I looked for the biaxial strain in the (001) plane at which MnS2 (Pnnm) has a mean nearest-neighbour distance of 2.2960 Å, within 0.0020 Å. The runs used PBE in VASP 6.6.1. Keep in mind that the settings are limited to 0, +1.5, +3 and +4.5 %.

The starting point was 0 %, which gave 2.2474 Å. So far the value is too low. Since stretching a crystal usually moves its atoms apart, the next setting should be +1.5 %. It gives 2.2776 Å. From the last two runs, a linear estimate gives roughly +2.4 %. So I ran +3 %, the nearest setting. That gave 2.2955 Å. This lies within the tolerance of the target. The search took three runs.